# The minimum direct gap of crystals of space group I-4: locating a target value

This example searches among 8 crystals of space group I-4. The goal is a minimum direct gap of 3.8 eV, within 0.2 eV. Each run calculates one candidate with HSEsol in VASP 6.6.1. The crystal structures were relaxed beforehand with PBE.

Each candidate comes with a known mean atomic mass, shown in the table.

<table>
<tr><th>candidate</th><th>mean atomic mass (u)</th></tr>
<tr><td>VBi2AsO8</td><td>55.98</td></tr>
<tr><td>AlPO4</td><td>20.33</td></tr>
<tr><td>Ti5SiN8</td><td>27.11</td></tr>
<tr><td>VBi2SbO8</td><td>59.89</td></tr>
<tr><td>SiCO4</td><td>17.35</td></tr>
<tr><td>SnO2</td><td>50.24</td></tr>
<tr><td>SnSiO4</td><td>35.13</td></tr>
<tr><td>SiO2</td><td>20.03</td></tr>
</table>

Among crystals of space group I-4, a higher mean atomic mass mostly goes with a smaller minimum direct gap. This is known from earlier results, and it guides our choice.

Start with SiO2. Its minimum direct gap is 7.5 eV.

The value exceeds the target. Next is SnO2, with a higher mean atomic mass, namely 50.24 u. The calculation gives 3.8 eV.

This matches the target of 3.8 eV, so this crystal is the answer.